Finding, among crystals that contain hafnium, a crystal that meets a required longitudinal speed of sound

This section follows a search among 12 crystals that contain hafnium for a longitudinal speed of sound of 3.886 km/s, within 0.080 km/s, in which the candidates are calculated one at a time with PET-OMat-S in UPET.

The mean atomic mass is already known for every candidate and is listed in the table below.

| candidate | structure | mean atomic mass (u) |
|---|---|---|
| Hf4TiCrC2N4 | Amm2 | 74 |
| Zr2Hf2CN3 | R-3m | 74 |
| ErZrHf2 | Pmm2 | 154 |
| HfVO4 | P2_1/c | 49 |
| HfCr2N3 | I4/mmm | 54 |
| HfVMo2O8 | C222 | 46 |
| HfMoN2 | P-6 | 76 |
| HfTaO4 | P-42_1m | 71 |
| HfAlC2 | P4/mmm | 57 |
| HfTaN | Pm | 124 |
| HfTi2N | Cmmm | 72 |
| Hf2PdPtSiGe | Pmm2 | 127 |

Earlier results for crystals that contain hafnium show that those with a higher mean atomic mass mostly have a lower longitudinal speed of sound. This guides the choice among the candidates.

For the first candidate, HfTaO4, the longitudinal speed of sound is found to be 6.011 km/s. The value is above the target, and the next candidate is therefore ErZrHf2, whose mean atomic mass of 154 u is higher. Its result is 3.853 km/s. This is the crystal that was sought, and the search ends here.